Calculations with PBEsol, run in VASP, are used here to find the pressure that brings the density of KScRu2O6 (P4/mmm) to 5.76 g/cm³ within 0.02 g/cm³. The calculations can only be run at a fixed set of settings: 0, 3, 6 and 12 GPa.

The first run, at 0 GPa, gives 5.60 g/cm³.

The result so far is too low, and physics points the way: pressure raises the density. Moving accordingly to 6 GPa gives 5.76 g/cm³.

Close enough: the search is complete.